Among 12 crystals of space group Pm, a crystal with a minimum direct gap of 1.4 eV is sought, within a tolerance of 0.2 eV. Each candidate is calculated in turn, with LAK in VASP. All calculations start from geometries relaxed with PBE.

The following table gives the known mean atomic mass of each candidate.

| candidate | mean atomic mass (u) |
|---|---|
| Ga4In2As5P | 76.18 |
| HfTiSi2O8 | 34.21 |
| SiGe5N8 | 35.95 |
| ZrSi5N8 | 24.55 |
| V3Sb3N8 | 45.01 |
| HfMoO5 | 50.63 |
| Al4Ga4P3N5 | 34.36 |
| Cs2SnPbBr3Cl3 | 93.78 |
| GaIn3N4 | 58.78 |
| Si5GeN8 | 23.22 |
| AlGaIn2As4 | 78.25 |
| GaAl3N4 | 25.84 |

Earlier results for crystals of space group Pm show that those with a higher mean atomic mass mostly have a smaller minimum direct gap. This trend guides the choice of candidates here.

Starting with ZrSi5N8, the result was 3.3 eV. As the value is too high, the search moved to a higher mean atomic mass, choosing HfMoO5 (50.63 u). The calculation gave 1.4 eV. The result matches the target of 1.4 eV, so this is the crystal that was looked for. The search took two runs.